## Finding the pressure that gives SiSnPbC (P3m1) its target volume per atom

At which pressure does the volume per atom of SiSnPbC (P3m1) hit 20.5 Å³, within 0.1 Å³? We find out by running rev-vdW-DF2 calculations in VASP. The settings available for runs are 0, 1.5, 3 and 4.5 GPa, and only those.

Our first run is at 0 GPa. It comes out at 21.5 Å³.

So far the result is too high. We know that pressure lowers the volume per atom, so that points to 3 GPa as the next setting. It gives 20.5 Å³. That result is within the tolerance, which wraps up the search after two runs.